Which of 12 crystals of three elements has a Young's modulus of 124 GPa, within 8 GPa? Calculations with rSCAN in VASP 6.6.1 are run for one candidate at a time.

Previous calculations have determined the formation energy of all candidates. The table gives these results.

```
candidate                  formation energy (eV/atom)
HfPtSi (half-Heusler)                           -1.11
Ge4Se3S (Pm-3m)                                 -0.14
Ti3AuC (Pm-3m)                                  -0.74
YScN2 (P4/mmm)                                  -2.04
HfNF (half-Heusler)                             -2.73
Pb2TeS (P4/mmm)                                 -0.50
TiPtGe (half-Heusler)                           -0.96
HfSiC2 (P3m1)                                   -0.20
Al4SbAs3 (P-43m)                                -0.52
HfPbO3 (cubic perovskite)                       -2.84
Si4GeSn (I-4m2)                                  0.10
HfPtGe (half-Heusler)                           -1.07
```

Earlier work on crystals of three elements links the formation energy to the Young's modulus inversely. Where the formation energy is higher, the Young's modulus mostly falls. This guides the selection.

1. The search starts with TiPtGe, which gives 197 GPa.
2. Too high a value calls for a higher formation energy. The candidate Ge4Se3S, with -0.14 eV/atom, is calculated next and gives 120 GPa.

It meets the target of 124 GPa within the tolerance. The search ends after two runs.